Adjusting strain along [001] under uniaxial stress to reach a given uniaxial stress in GeS2 (I-42d)

Task: find the strain along [001] under uniaxial stress at which the uniaxial stress of GeS2 (I-42d) reaches 0.234 GPa, within 0.050 GPa. Calculations with PET-OMat-S in UPET answer this. The available settings are limited to -3, -1.5, +1.5 and +3 %. No other values can be run.

At −1.5 %, the result is −0.201 GPa.

More stretching needs more tensile stress. As the value is too low, +1.5 % is the next setting to try. It gives 0.235 GPa. That meets the target within the tolerance. The search stops here after two runs.